# Crystals that contain gallium screened for estimated Vickers hardness

We calculate the estimated Vickers hardness of 10 crystals that contain gallium one after the other with MACE-MPA-0 in MACE, until a value lies within 0.4 GPa of 13.3 GPa. Earlier calculations give the formation energy of each candidate, listed below.

| candidate | structure | formation energy (eV/atom) |
|---|---|---|
| AlGa2As2N | Pm | -0.306 |
| Al3GaIn2N6 | Cm | -0.756 |
| GaB3Sb3P | R3m | 0.221 |
| AlGaInP3 | Cm | -0.406 |
| AlGa3PN3 | P3m1 | -0.546 |
| GaIn3P4 | Amm2 | -0.260 |
| GaIn4Sb4P | Cm | -0.137 |
| Ga3AlN4 | P3m1 | -0.764 |
| Ga2SbP | P-4m2 | -0.246 |
| GaInSb2 | P3m1 | -0.130 |

Earlier results for crystals that contain gallium show that those with a higher formation energy mostly have a lower estimated Vickers hardness. This guides the choice of candidates.

1. For AlGa3PN3, the first candidate, the estimated Vickers hardness comes out at 9.8 GPa.
2. That is too low, so a crystal with a lower formation energy comes next: Ga3AlN4, with a formation energy of -0.764 eV/atom. It gives 15.5 GPa.
3. A linear estimate from the last two results points to a formation energy near -0.680 eV/atom. The closest remaining candidate is Al3GaIn2N6, at -0.756 eV/atom, with 13.2 GPa.

The search therefore ends: this is the crystal sought.